Goal: pick, from 10 crystals that contain hafnium, a crystal with a maximum zone-centre phonon frequency without LO shift of 661.66 cm⁻¹ within 20.00 cm⁻¹. The maximum zone-centre phonon frequency without LO shift comes from LDA runs in SIESTA, one candidate at a time.

We already know the mean nearest-neighbour distance of each candidate from earlier calculations, listed here.

```
candidate  structure  mean nearest-neighbour distance (Å)
HfO        rock salt                                2.239
HfB2          P6/mmm                                2.022
ZrHfSe4        P-3m1                                2.659
HfSnSe3S        P3m1                                2.636
HfTaC2        P4/mmm                                2.241
HfSO           P2_13                                2.213
HfGeO4          Cmmm                                1.935
ZrHfS4         P-3m1                                2.524
HfCdO3           R-3                                2.056
ZrHf2Se6       P-31m                                2.639
```

Within crystals that contain hafnium, a larger mean nearest-neighbour distance mostly means a lower maximum zone-centre phonon frequency without LO shift, as earlier results show. This trend steers the selection.

First, ZrHfSe4 yields 262.21 cm⁻¹.

The value undershoots, so we select HfSO, whose mean nearest-neighbour distance of 2.213 Å is smaller. This gives 624.29 cm⁻¹.

The result falls short of the target. We move to a smaller mean nearest-neighbour distance and take HfCdO3 (2.056 Å), which yields 667.70 cm⁻¹.

This crystal satisfies the target of 661.66 cm⁻¹ within the tolerance, and the search closes after three runs.